We wish to determine the biaxial strain in the (100) plane that brings the strain normal to the plane of ZrHfGe2O8 (P2) to −1.2 %, to within 0.1 %. The calculations are made in UPET 0.3.1 with PET-MAD-S 1.6. The available settings are limited to -1, -0.5, +0.5 and +1 %, and the answer must be sought among these.

At −1 %, the calculated value is 1.1 %. Our result is too high, and we use what is known to decide the next step. As a crystal that is stretched in a plane usually gets thinner across it, the appropriate setting is −0.5 %. With it we obtain 0.6 %.

The last two runs define a straight line, which crosses the target at approximately +1.30 %. At the nearest available setting, +1 %, we obtain −1.2 %. The value agrees with the target of −1.2 % within the tolerance, which concludes the search after three runs.